### Formation energy search among crystals of space group Pmmm that contain iridium

Which of 13 crystals of space group Pmmm that contain iridium has a formation energy of -0.42 eV/atom within 0.04 eV/atom? Candidates calculated in turn with PBEsol using VASP. From earlier calculations, mean nearest-neighbour distance is already available for each candidate:

```
candidate,mean nearest-neighbour distance (Å)
MnCoNi5Ir,2.48
Au3Pd3Ir4,2.70
Al4NiPtIrRu,2.54
Al3CuPtIr,2.46
InCuAgIr,2.73
AlRhIr,2.50
CoIrRuW,2.63
PdIr,2.69
CoIr3,2.60
NiCuIrMo,2.61
HfVIrWO8,1.96
NbCoNiIr,2.60
Co2IrRuSi8,2.32
```

Previous results for crystals of space group Pmmm that contain iridium: larger mean nearest-neighbour distance, mostly higher formation energy. Used to order the candidates.

Began with MnCoNi5Ir, which gives 0.00 eV/atom.

Too high, so the search moves to a smaller mean nearest-neighbour distance. Co2IrRuSi8, with 2.32 Å, gives -0.51 eV/atom.

To bring the result up, Al3CuPtIr is calculated next, with a larger mean nearest-neighbour distance of 2.46 Å. It gives -0.41 eV/atom.

This crystal fits. No further candidates checked.